**Which biaxial strain in the (0001) plane brings Hf5CN4 (R-3m) to the wanted mean nearest-neighbour distance**

I searched for the biaxial strain in the (0001) plane at which the mean nearest-neighbour distance of Hf5CN4 (R-3m) is 2.231 Å, give or take 0.001 Å, using PBEsol in Quantum ESPRESSO. Keep in mind that the calculations can only be done at -3.6, -2.4, -1.2 and 0 %.

The first run, at 0 %, gave 2.251 Å. With the current value too high, and given that stretching a crystal usually moves its atoms apart, the sensible next step was -2.4 %. It produced 2.231 Å. Since that falls inside the tolerance, no further runs were needed. In total it took two runs.